# Selection of a crystal by band gap from crystals of space group Cm

Which of 16 crystals of space group Cm had a band gap of 1.088 eV, to within 0.100 eV, was determined by calculating one candidate at a time with PBE in CP2K.

Values of the mean nearest-neighbour distance, taken from earlier calculations, were available for all candidates and are listed below.

| candidate | mean nearest-neighbour distance (Å) |
|---|---|
| AlGa3InSb4As | 2.65 |
| Zr3Hf3N4O6 | 2.08 |
| MgH4BrClO2 | 1.41 |
| Si8GeSn2C5 | 2.02 |
| Cd4Se3S | 2.64 |
| Ga3InP4 | 2.41 |
| Al3In2Sb2P3 | 2.50 |
| AlGaS3 | 2.32 |
| Si9C | 2.19 |
| AlIn3O6 | 2.02 |
| GaInO3 | 1.97 |
| Nb3Te5Se | 2.73 |
| GeSnSb4Se8 | 2.67 |
| Co3RuSi2Ge2 | 2.37 |
| MnH4BrClO2 | 1.42 |
| Nb4AsP3 | 2.55 |

The choice of candidates followed earlier results for crystals of space group Cm, in which a larger mean nearest-neighbour distance mostly came with a smaller band gap.

Si9C was calculated first and gave 0.000 eV. The value lay below the target. Si8GeSn2C5, with a smaller mean nearest-neighbour distance of 2.02 Å, was calculated next and gave 0.000 eV. This was too low, so a crystal with a smaller mean nearest-neighbour distance came next: MnH4BrClO2, with 1.42 Å. It gave 2.252 eV. The result exceeded the target, and GaInO3, whose mean nearest-neighbour distance was 1.97 Å, was chosen for its larger mean nearest-neighbour distance. It gave 1.040 eV. This crystal was the one sought, and no further candidates were examined.